Searching crystals that contain hafnium for a target effective hole mass

The question is which of 10 crystals that contain hafnium has an effective hole mass of 0.63 mₑ, within 0.01 mₑ. We calculate the effective hole mass one candidate at a time with PBE in CP2K. The geometries were taken as relaxed with PBE+D3(BJ), a different method from the one used for these results.

For each candidate, the minimum direct gap from earlier calculations is listed below.

| candidate | structure | minimum direct gap (eV) |
|---|---|---|
| HfTiI8 | C2 | 1.0 |
| Hf4SeS7 | Pm | 0.8 |
| ZrHf3S8 | P2/m | 0.8 |
| Zr2Hf3S10 | C2/m | 1.0 |
| ZrHf2S6 | P-3m1 | 1.5 |
| ZrHf2S6 | R-3 | 1.5 |
| ZrHf2SeS5 | Cm | 0.9 |
| Hf3TiS8 | P2/m | 0.4 |
| HfPt2S6 | C2/m | 1.1 |
| ZrHf3Se4S4 | P3m1 | 0.7 |

Among crystals that contain hafnium, those with a larger minimum direct gap mostly have a larger effective hole mass as well, judging by earlier results. That shapes which candidate we try.

We start with HfPt2S6. Its effective hole mass is 1.06 mₑ. The result is above target, so a smaller minimum direct gap is called for. Hf3TiS8 has 0.4 eV and comes out at 0.59 mₑ. That is too low, so we move to a crystal with a larger minimum direct gap: ZrHf3Se4S4, at 0.7 eV. It gives 0.29 mₑ. That went the wrong way. ZrHf3Se4S4 does not follow the rule of thumb, which tells us minimum direct gap is not all that counts. On with the search. We fell short, so the next pick has a larger minimum direct gap. That is HfTiI8, with 1.0 eV, giving 0.63 mₑ. The search is done, since this crystal is the match. Total: four runs.